**Looking through crystals of space group P3 that contain oxygen for a given density**

Among 16 crystals of space group P3 that contain oxygen, which one has a density of 4.26 g/cm³ to within 0.10 g/cm³? We calculate the density with PBEsol in GPAW 26.7.0, taking one candidate at a time.

For every candidate we already know the mean atomic mass, as given in the following table.

```
candidate	mean atomic mass (u)
Ba3Si6N4O9	35.5
HfTiSi2O8	34.2
HfSi2PbO8	47.5
SiGePb2O8	53.6
Na2PBrO8	23.7
HfSi2GeO8	36.3
Na2PO8F	18.7
Na2PIO8	27.7
WSi2GeO8	36.7
Si2GeSnO8	31.3
TiSi3O8	21.7
SiGeSn2O8	38.8
KNaTeO3	39.6
Si3GeO8	23.7
SiSn3O8	42.7
HfSi2CO8	31.2
```

Earlier results for crystals of space group P3 that contain oxygen show that those with a higher mean atomic mass mostly have a higher density. We use this to guide the choice among the candidates. Starting with SiGeSn2O8, we obtain a density of 3.25 g/cm³. We are below the target, so a crystal with a higher mean atomic mass comes next. For HfSi2PbO8, with 47.5 u, the value is 3.75 g/cm³. To raise the value, the next candidate is SiGePb2O8, with a higher mean atomic mass, namely 53.6 u. Its result is 4.31 g/cm³. This is close enough to the target of 4.26 g/cm³, so this is the crystal we set out to find.